The question considered here is at which biaxial strain in the (100) plane the minimum direct gap of KSbSe2 (P2/c) reaches 1.85 eV, to within 0.01 eV. It is answered by calculations with HSE06@PBE in GPAW. Before these calculations, the structures were relaxed with a different method, PBE. It should be understood that results can be obtained solely at -4.5, -3, -1.5 and 0 %.

The first run, at 0 %, gives 1.89 eV. The next run uses -1.5 % and gives 1.83 eV. It was chosen because the first run, at a setting at one end of the range, had given a value that was too high, which left only settings on one side. The search ends without a setting that satisfies the tolerance. The closest result, 1.83 eV, belongs to -1.5 %. The target of 1.85 eV lies between the results for -1.5 % and 0 %, and a straight line between them meets it at about -1.0 %.